Selection among chlorine-doped crystals by substitution energy

This memo records a search among 11 chlorine-doped crystals for a substitution energy of 3.33 eV within 0.20 eV, calculating one candidate at a time with PBE in the unnamed code. For each candidate, change in volume per atom is already available from earlier calculations:

| candidate | crystal structure | defect | change in volume (%) |
|---|---|---|---|
| Ba2SrZr2SnO9 | Cmmm | Cl-doped, cell of 30 atoms | 8.168 |
| CdS | P6_3mc | Cl-doped, cell of 48 atoms | 1.354 |
| Nb2CN | Imm2 | Cl-doped, cell of 32 atoms | 2.596 |
| Ga2S3 | Cc | Cl-doped, cell of 30 atoms | 2.173 |
| Ca4P2O | I4/mmm | Cl-doped, cell of 35 atoms | 4.753 |
| TaNO | P2_1/c | Cl-doped, cell of 24 atoms | 4.111 |
| Mg4ZnO5 | R-3m | Cl-doped, cell of 40 atoms | 4.975 |
| Cu3Se2S | Cmcm | Cl-doped, cell of 36 atoms | 0.577 |
| Mo6SnS8 | R-3 | Cl-doped, cell of 30 atoms | 0.721 |
| Pb3TeS2 | P-3m1 | Cl-doped, cell of 24 atoms | −0.753 |
| PbSe | rock salt | Cl-doped, cell of 32 atoms | 0.335 |

For chlorine-doped crystals, earlier results show that those with a larger change in volume per atom mostly have a higher substitution energy. The next candidate is chosen on this basis.

Cl-doped PbSe is calculated first. Its substitution energy is −0.26 eV.

To raise the value, a crystal with a larger change in volume per atom is taken: Cl-doped TaNO, at 4.111 %. Its result is 5.14 eV.

By a linear estimate from the last two results, the target lies at a change in volume per atom near 2.845 %. Cl-doped Nb2CN, at 2.596 %, is the closest remaining candidate and gives 2.22 eV.

The change in volume per atom window set by the results and the search rule, 2.596 % to 4.111 %, contains no untried candidate, so the search ends without a match. The closest result was for Cl-doped Nb2CN, which gave 2.22 eV.